**A search among crystals that contain molybdenum for a prescribed formation energy**

Calculations with MACE-MPA-0 in MACE are used to identify which of 12 crystals that contain molybdenum has a formation energy of −0.6042 eV/atom, within 0.0300 eV/atom. The candidates are treated one at a time. Earlier calculations provide the volume per atom for each candidate, as given in the following table.

<table>
<tr><th>candidate</th><th>structure</th><th>volume per atom (Å³)</th></tr>
<tr><td>WMoN</td><td>Imma</td><td>12.2</td></tr>
<tr><td>ZrMoN2</td><td>P-3m1</td><td>11.4</td></tr>
<tr><td>PtMo2</td><td>R32</td><td>15.3</td></tr>
<tr><td>CoPtMo2</td><td>P3m1</td><td>14.4</td></tr>
<tr><td>NbRuMo</td><td>P3m1</td><td>16.0</td></tr>
<tr><td>WMoSi3Ge</td><td>Amm2</td><td>13.9</td></tr>
<tr><td>Zr2NbMoC4</td><td>C2/m</td><td>11.9</td></tr>
<tr><td>W2MoSi4Ge2</td><td>Cm</td><td>14.1</td></tr>
<tr><td>ZrCrMoN3</td><td>P3m1</td><td>10.4</td></tr>
<tr><td>Al12Mo</td><td>Im-3</td><td>16.4</td></tr>
<tr><td>TaMoN2</td><td>P-6</td><td>10.9</td></tr>
<tr><td>ZrTiMoC</td><td>P6_3mc</td><td>15.2</td></tr>
</table>

Earlier results for crystals that contain molybdenum show that those with a larger volume per atom mostly have a higher formation energy. This guides the choice of candidates.

For ZrTiMoC, the first candidate, the calculated formation energy is −0.2886 eV/atom. This is too high, so a crystal with a smaller volume per atom is taken next: Zr2NbMoC4, whose volume per atom is 11.9 Å³. It gives −0.5954 eV/atom. This identifies the crystal sought, after two runs.